**Finding the pressure that gives YMg3Si2 (P6/mmm) a chosen lattice parameter a**

The question here is at which pressure the lattice parameter a of YMg3Si2 (P6/mmm) reaches 5.744 Å, within 0.003 Å. We answer it with calculations using PBE in VASP. Calculations are available only at the following settings: 0, 0.5, 1 and 1.5 GPa.

We start at 0 GPa, which gives 5.786 Å.

We know that pressure usually shortens the lattice parameters. With the value too high, the next run uses 1 GPa and gives 5.746 Å.

Since this is within the tolerance, the search is complete.